## Tuning the electron affinity of ZnTe (zinc blende) by thickness of a film with (110) faces

The question here is which thickness of a film with (110) faces gives ZnTe (zinc blende) an electron affinity of 3.60 eV, within 0.03 eV. We calculate the electron affinity with PBE+D3, using VASP. The calculations use crystal structures that we relax beforehand with r2SCAN. For this question, the available settings are 4.4, 8.7, 13.1 and 17.5 Å, and we cannot compute any values in between.

At 8.7 Å, our first run yields 3.35 eV.

We are below the target but cannot yet tell which way to go, so we run at 17.5 Å as well. This gives 3.59 eV. This lies within the tolerance of the target, so the search ends after two runs.